This brief seeks the biaxial strain in the (0001) plane that brings the mean nearest-neighbour distance of ZnS (wurtzite) to 2.327 Å within 0.001 Å, using PBEsol in GPAW. Only the following settings can be calculated: 0, +1, +2 and +3 %.

The search starts at 0 %, which gives 2.318 Å. Because stretching a crystal usually moves its atoms apart, a value that is too low points towards +1 %. That setting yields 2.327 Å. The result is close enough to the target, and no further runs are needed.